Question: which of 10 point defects in crystals that contain arsenic has a change in volume per atom of 1.388 %, within 0.100 %? We calculate the change in volume per atom with PET-OMat-S+D3(BJ) in UPET, one candidate at a time.

The table lists the distance to the site's neighbours of every candidate, taken from earlier calculations.

```json
[
  {"candidate": "Ga2AsP", "crystal structure": "P-4m2", "defect": "12.5% Si, +1% biaxial strain in the (001) plane", "mean distance to neighbours (Å)": 2.390},
  {"candidate": "Sb2AsS2", "crystal structure": "C2/m", "defect": "Bi-doped, cell of 30 atoms", "mean distance to neighbours (Å)": 2.867},
  {"candidate": "Ga3As2P", "crystal structure": "P3m1", "defect": "Se-doped, cell of 36 atoms", "mean distance to neighbours (Å)": 2.575},
  {"candidate": "AlCdAsSe", "crystal structure": "R3m", "defect": "Sn-doped, cell of 28 atoms", "mean distance to neighbours (Å)": 2.679},
  {"candidate": "Zn2Sn2SbAs3", "crystal structure": "C2", "defect": "Au-doped, cell of 32 atoms", "mean distance to neighbours (Å)": 2.549},
  {"candidate": "AlGa2In2As5", "crystal structure": "R3m", "defect": "Zn-doped, cell of 40 atoms", "mean distance to neighbours (Å)": 2.473},
  {"candidate": "Cd2Si2As3P", "crystal structure": "C2", "defect": "S-doped, cell of 32 atoms", "mean distance to neighbours (Å)": 2.505},
  {"candidate": "BAs", "crystal structure": "zinc blende", "defect": "Sb-doped, cell of 32 atoms", "mean distance to neighbours (Å)": 2.204},
  {"candidate": "Ga6As5P", "crystal structure": "P3m1", "defect": "Zn-doped, cell of 36 atoms", "mean distance to neighbours (Å)": 2.418},
  {"candidate": "Ga6AsP5", "crystal structure": "P3m1", "defect": "20% Ge", "mean distance to neighbours (Å)": 2.483}
]
```

For point defects in crystals that contain arsenic, earlier results point one way: a larger distance to the site's neighbours mostly comes with a larger change in volume per atom. The choice of candidate follows this. Starting with Au-doped Zn2Sn2SbAs3, we get a change in volume per atom of 0.536 %. Below target. Next is Sn-doped AlCdAsSe, with a larger distance to the site's neighbours of 2.679 Å. Result: 2.380 %. The last two results, on a straight line, point to a distance to the site's neighbours of about 2.609 Å. Se-doped Ga3As2P is closest with 2.575 Å and gives 1.322 %. That settles it. This crystal is the one looked for.